Thickness of a film with (11-20) faces as a handle on the ionisation energy of ZnGeN2 (R3m)

For ZnGeN2 (R3m), the task is to tune the thickness of a film with (11-20) faces until the ionisation energy is 5.387 eV to within 0.010 eV. The calculations were done with PBEsol in GPAW 26.7.0. Only 4.8, 6.4, 8 and 9.6 Å are available as settings for the runs, so intermediate values can't be checked directly.

First run: 8 Å, giving 5.519 eV.

The value is above the target, but a single run doesn't show the direction. A second run at 9.6 Å gives 5.389 eV.

That's within the tolerance, so the search is done.